# What biaxial strain in the (100) plane gives Mg3BN3 (P4/mmm) the maximum zone-centre phonon frequency without LO shift we want?

The question here is which biaxial strain in the (100) plane brings the maximum zone-centre phonon frequency without LO shift of Mg3BN3 (P4/mmm) to 1753.0 cm⁻¹, within 2.0 cm⁻¹. We answer it with PBEsol calculations in VASP. Runs are possible at -0.75, 0, +0.75 and +1.5 %, and at no other settings.

At 0 %, the first calculation comes out at 1740.8 cm⁻¹. It is too low so far, but one run alone cannot tell us which way to move. A second run at +0.75 % gives 1729.9 cm⁻¹. The last two runs, joined by a straight line, reach the target at roughly -0.84 %. So the next run is at -0.75 %, the nearest setting available, giving 1751.6 cm⁻¹. That is within the tolerance, so the search ends here after three runs.